Finding the pressure that gives InAu2 (P6_3/mmc) the wanted mean nearest-neighbour distance

At which pressure does InAu2 (P6_3/mmc) have a mean nearest-neighbour distance of 2.7606 Å? We accept a deviation of 0.0050 Å. The calculations use PBE in VASP 6.6.1. You can run the calculation at 0, 5, 10 and 15 GPa, but at no other setting.

The search starts at 0 GPa, with a result of 2.8332 Å. With 10 GPa we get 2.7584 Å. We chose this setting because the last value was too high and pressure usually brings the atoms closer together. This lies within the tolerance. The search took two runs.